## Candidate search for a specified density of states near the Fermi level among crystals of space group P4/mmm

This search looked for a crystal among 14 crystals of space group P4/mmm whose density of states near the Fermi level was 0.551 states/eV per atom to within 0.020 states/eV per atom. Each candidate was calculated separately with PBE+rVV10L in VASP. All structures used here had been relaxed beforehand with PBE. The table below gives the known mean atomic mass of each candidate.

```
candidate  mean atomic mass (u)
InAu                     155.89
SrMgH4                    19.33
Hf2SN                    100.76
SrZnH4                    26.17
MnGa                      62.33
WMo                      139.90
Sr2TiNbO6                 41.20
Sr2NbFeO6                 42.00
TiNbRu2                   85.73
Sr2TiTaO6                 50.01
Zr2SN                     57.13
Ca2LiGaO4                 27.60
GaCu6Pt                   80.76
La2AlFeO6                 45.66
```

The choice was guided by earlier results for crystals of space group P4/mmm: in most of them, a higher mean atomic mass came with a higher density of states near the Fermi level.

1. For the first candidate, SrZnH4, the calculated density of states near the Fermi level was 0.120 states/eV per atom.
2. Being too low, the value called for a crystal with a higher mean atomic mass. Hf2SN, at 100.76 u, was chosen and gave 0.511 states/eV per atom.
3. The value was too low. The search moved to a higher mean atomic mass with WMo (139.90 u), which gave 0.541 states/eV per atom.

Its result lay close enough to the target of 0.551 states/eV per atom, so this was the crystal that was looked for.